Finding the biaxial strain in the (0001) plane that gives Al2In3P5 (R3m) the wanted volume per atom

The task is to determine the biaxial strain in the (0001) plane that brings the volume per atom of Al2In3P5 (R3m) to 24.97 Å³ ± 0.06 Å³, by calculations with PBE in VASP. Calculations are available only at -1.2, 0, +1.2 and +2.4 %.

The search begins at 0 %, which gives 24.07 Å³. It is established that stretching a crystal usually gives it more volume. With the value so far too low, the search continues at +1.2 %. The result is 24.50 Å³. By a linear estimate from the two most recent runs, the target lies at about +2.5 %. At +2.4 %, the nearest available setting, the result is 24.93 Å³. With the target at 24.97 Å³, the result falls within the tolerance. The search therefore stops.